The task is to find, among 11 crystals of space group Immm, a crystal whose Debye temperature is 466.6 K within 10.0 K. Each candidate is calculated in turn with SevenNet-0, using SevenNet 0.13.0.

The following table gives the known mean atomic mass for every candidate.

```
candidate  mean atomic mass (u)
HfTi2N3                    52.7
MnFeNi5Pt                  74.9
Ti2CrN3                    31.6
Mg4CdO5                    29.0
NbVSn2O8                   42.4
SrLa3Bi2                  153.7
Ta2NbC3                    81.8
Hf3C2N                     95.6
HfTi2C3                    51.7
HfSiSn2O8                  47.7
SiGeSn2O8                  38.8
```

Guide for the search: in earlier results for crystals of space group Immm, a higher mean atomic mass mostly came with a lower Debye temperature.

The first candidate is HfTi2C3, with a Debye temperature of 630.8 K. This is too high, so the next candidate has a higher mean atomic mass: Hf3C2N, at 95.6 u. It gives 465.8 K. The match is within the tolerance, so the search over crystals is complete.